# Candidates for a given volume per atom among crystals of space group P2/m

It is to be found which of 12 crystals of space group P2/m reaches a volume per atom of 10.1 Å³ to within 0.6 Å³. For this, PBE calculations in VASP are run on one candidate at a time. Known values of the mean atomic mass are available for every candidate, as listed here.

```json
[
  {"candidate": "Cd4Te2SeS", "mean atomic mass (u)": 101.98},
  {"candidate": "Gd4SeSO4", "mean atomic mass (u)": 80.40},
  {"candidate": "ZrSi2GeO8", "mean atomic mass (u)": 29.00},
  {"candidate": "Zn4Te2SeS", "mean atomic mass (u)": 78.47},
  {"candidate": "ZrHf2NbN4", "mean atomic mass (u)": 74.64},
  {"candidate": "Mg4HfSnO8", "mean atomic mass (u)": 37.32},
  {"candidate": "TiNi2WSi4", "mean atomic mass (u)": 57.68},
  {"candidate": "YSc5N6", "mean atomic mass (u)": 33.14},
  {"candidate": "ZnHgPb6Se8", "mean atomic mass (u)": 133.81},
  {"candidate": "Sc2AlGa3N6", "mean atomic mass (u)": 34.18},
  {"candidate": "MnCoBi4", "mean atomic mass (u)": 158.30},
  {"candidate": "Hg4Te2SeS", "mean atomic mass (u)": 146.07}
]
```

The selection is guided by a trend seen in earlier results for crystals of space group P2/m: where the mean atomic mass is higher, the volume per atom is mostly larger as well.

A first calculation was made for Cd4Te2SeS, giving 25.4 Å³. That is too high, so the next candidate should have a lower mean atomic mass: ZrSi2GeO8, with a mean atomic mass of 29.00 u. It gives 9.7 Å³. Since this crystal meets the target, it is taken as the result of the search, which required two runs.